The question is at which pressure the lattice parameter a of ZrHfO4 (R-3m) reaches 3.5407 Å, within 0.0010 Å. Calculations with PBEsol in VASP answer it. Only the settings 0, 1.5, 3, 4.5 and 6 GPa are available for runs.

The first setting is 0 GPa. It yields 3.5665 Å. The current value is too high. It is known that pressure usually shortens the lattice parameters. The next setting is chosen on that basis. The run uses 3 GPa. It gives 3.5533 Å.

A linear estimate from the last two runs gives about 5.9 GPa. The closest setting available is 6 GPa. The run there gives 3.5407 Å. The target of 3.5407 Å is met within the tolerance. The search stops here.